## W3Si5Ge (Imm2): determination of the biaxial strain in the (001) plane that yields a target density

It is to be determined at which biaxial strain in the (001) plane the density of W3Si5Ge (Imm2) reaches 10.24 g/cm³, within 0.03 g/cm³. This is answered by calculations with PBE in VASP. Calculations can be performed only at -1.6, -0.8, 0, +0.8 and +1.6 %.

At -1.6 %, a value of 10.36 g/cm³ is obtained in the first run. So far the result is too high. It is known that stretching a crystal usually lowers its density. The search is therefore moved to -0.8 %, and 10.23 g/cm³ is obtained. The target is thereby met within the tolerance, so no further runs are made.